## Locating a specified band gap among crystals that contain zinc

One candidate at a time, r2SCAN calculations in the unnamed code give the band gap of 13 crystals that contain zinc, until one reaches 0.6 eV within 0.1 eV.

For each candidate, the formation energy is already known from earlier calculations:

| candidate | formation energy (eV/atom) |
|---|---|
| ZnCd3S4 (P3m1) | -0.843 |
| K2ZnCdP2 (P-6m2) | -0.499 |
| NaZn2Ge2 (I4/mmm) | -0.127 |
| ZrHfZn2O6 (Fm-3m) | -2.103 |
| HfZnGa2N4 (I-42m) | -0.820 |
| ZnSi2SnO7 (C2) | -2.432 |
| Zn2AlCuS4 (I-42m) | -0.994 |
| MgTiZnSnO6 (R3) | -2.465 |
| ZnBeTe2 (I-42d) | -0.509 |
| Ba2ZnAsN (P2_1/m) | -0.941 |
| Zn2Cd4PdPt (Pmm2) | -0.223 |
| ZrZnNi4 (F-43m) | -0.401 |
| ZnCd2HgSe4 (Cm) | -0.637 |

In crystals that contain zinc, the band gap is mostly smaller when the formation energy is higher, as earlier results show. The search uses this trend to pick candidates.

1. The first candidate is MgTiZnSnO6, with a band gap of 3.3 eV.
2. Too high. The next candidate, ZnCd3S4, has a higher formation energy of -0.843 eV/atom and gives 1.7 eV.
3. The result is too high, so the next candidate has a higher formation energy: Zn2Cd4PdPt, with -0.223 eV/atom. It gives 0.0 eV.
4. From the last two results, a linear estimate puts the target at about -0.442 eV/atom in formation energy. Among those left, ZrZnNi4 is nearest at -0.401 eV/atom, and its result is 0.0 eV.
5. The result lies below the target. Next is HfZnGa2N4, whose formation energy of -0.820 eV/atom is lower, and the calculation gives 2.6 eV.
6. The last two results define a straight line that meets the target at a formation energy of about -0.498 eV/atom. The nearest remaining candidate, K2ZnCdP2 at -0.499 eV/atom, yields 0.6 eV.

The result is close enough to the target, and the search stops at this crystal.